**Finding the uniaxial strain along z at which Al2Au (Fm-3m) attains a chosen pressure**

The aim here is to find at which uniaxial strain along z the pressure of Al2Au (Fm-3m) comes to -1.7 GPa, within 0.2 GPa. I answer this with PBEsol calculations in the unnamed code. Calculations can be carried out only at the following settings: -3, -2, -1.5, -1, -0.5, +0.5, +1, +1.5, +2.5 and +3 %.

My first run used +0.5 % and gave a value of -0.6 GPa. Given that stretching a crystal lowers the pressure in it, and that the value so far was too high, the appropriate next setting was +1.5 %. At this setting I found -1.7 GPa. This is close enough to -1.7 GPa to fall within the tolerance, so no further runs were needed.